To find a net spin moment per atom of 0.70 μB within 0.09 μB among 13 crystals of two elements, we calculated the candidates one at a time with OFR2 in VASP. These calculations start from structures that were relaxed with r2SCAN beforehand.

From earlier calculations, the candidates have the following values of density of states near the Fermi level:

| candidate | DOS within 0.2 eV of the Fermi level (states/eV per atom) |
|---|---|
| Ni7W (Fm-3m) | 1.0 |
| Co5Ni4 (I4/mmm) | 1.0 |
| Ti3Cu4 (I4/mmm) | 0.4 |
| Fe7Cu (Fm-3m) | 0.9 |
| VCu3 (P6_3/mmc) | 0.9 |
| Fe7Ru (Fm-3m) | 1.4 |
| CoCu7 (P-6m2) | 0.5 |
| Al3Fe4 (I4/mmm) | 0.4 |
| Co7W (Fm-3m) | 0.9 |
| MnFe7 (Fm-3m) | 1.0 |
| Co2B (I4/mcm) | 0.8 |
| Fe7Ni (Fm-3m) | 1.1 |
| Fe7Co (Fm-3m) | 1.1 |

Earlier results for crystals of two elements show that those with a higher density of states near the Fermi level mostly have a larger net spin moment per atom. This helps decide which candidate to try next.

The first candidate is Fe7Co, with a net spin moment per atom of 2.51 μB.

That is too high, so next comes a crystal with a lower density of states near the Fermi level: CoCu7, at 0.5 states/eV per atom. It gives 0.17 μB.

The result is below the target, so the next candidate should have a higher density of states near the Fermi level. Co2B, with 0.8 states/eV per atom, comes out at 0.76 μB.

The search ends with Co2B, at 0.76 μB, which meets the target of 0.70 μB.